At which pressure does CaHfAl2O6 (R32) have a band gap of 4.68 eV? We accept a deviation of 0.01 eV. The calculations use r2SCAN in VASP. You can run the calculation at 0, 2.5, 5, 7.5 and 10 GPa, but at no other setting.

We start at 2.5 GPa. The result is 4.57 eV. The result is below the target. To find the direction, we run at 7.5 GPa. This gives 4.64 eV. A straight line through the last two runs reaches the target at about 10.4 GPa. The nearest available setting is 10 GPa. It gives 4.68 eV. That meets the target of 4.68 eV. No more runs are needed.